The target was an ionisation energy of 4.927 eV for NaAlSeS (R3m), with a tolerance of 0.006 eV, and the setting to find was the thickness of a film with (11-20) faces. All runs used LDA in SIESTA. Only the settings 5.4, 9, 12.6 and 16.2 Å were available for runs, so I could not check anything in between.

The first run, at 9 Å, gave 4.827 eV. Too low, and one point was not enough to know the direction. A second run at 5.4 Å gave 4.565 eV. The last step had gone the wrong way, so the next run was at 16.2 Å, on the other side. It gave 4.926 eV. Since that was close enough to 4.927 eV, no further runs were needed.